## Searching films that contain selenium for one with a wanted ionisation energy

To find, among 14 films that contain selenium, the one with an ionisation energy of 5.9 eV, within 0.1 eV, I calculated the candidates one by one using LDA in CP2K 2026.2.

For each candidate, the mean nearest-neighbour distance is known from earlier calculations. Here they are:

| candidate | crystal structure | film | mean nearest-neighbour distance (Å) |
|---|---|---|---|
| SnPbTeSe(11-20) | R3m | 8.8 Å | 2.816 |
| Cu6Ag2SeO3(0001) | – | 12 Å, Se at the surface | 1.921 |
| Sc2GeTe3Se(100) | Imm2 | 8.6 Å | 2.659 |
| Sn2PbSe3(001) | – | 9 Å, Sn at the surface | 2.872 |
| Cd2HgTe2Se(11-20) | P3m1 | 6.7 Å | 2.679 |
| ZnCdSe2(11-20) | P3m1 | 8.3 Å | 2.434 |
| AlAgSe2(110) | I-42d | 8.4 Å | 2.397 |
| Ti3Sn3Se2S10(110) | – | 8 Å, Se at the surface | 2.383 |
| ZnHgSe2(11-20) | R3m | 8.3 Å | 2.441 |
| SnSe(110) | rock salt | 12.6 Å | 2.762 |
| Cd3TeSe2(10-10) | – | 11 Å, Te at the surface | 2.626 |
| InTlSe2(101) | I4/mcm | 7.6 Å | 2.674 |
| GeSnTeSe(11-20) | R3m | 6.3 Å | 2.615 |
| Cd2TeSe(11-20) | P3m1 | 8.9 Å | 2.625 |

Since earlier results for films that contain selenium show that a larger mean nearest-neighbour distance mostly comes with a lower ionisation energy, I let this guide the choice.

For InTlSe2(101), the first one I calculated, the result was 5.0 eV.

To bring the value up, the next candidate needed a smaller mean nearest-neighbour distance, so I took Ti3Sn3Se2S10(110) (2.383 Å), which gave 6.2 eV.

A linear estimate from the last two results gives a mean nearest-neighbour distance of roughly 2.456 Å, so I took ZnHgSe2(11-20), the nearest of those left at 2.441 Å, and got 5.6 eV.

On a straight line through the previous two points the target falls at a mean nearest-neighbour distance of about 2.412 Å. Taking the nearest candidate left, AlAgSe2(110) (2.397 Å), gave 5.8 eV.

That makes this crystal the one being looked for, and the search stops here.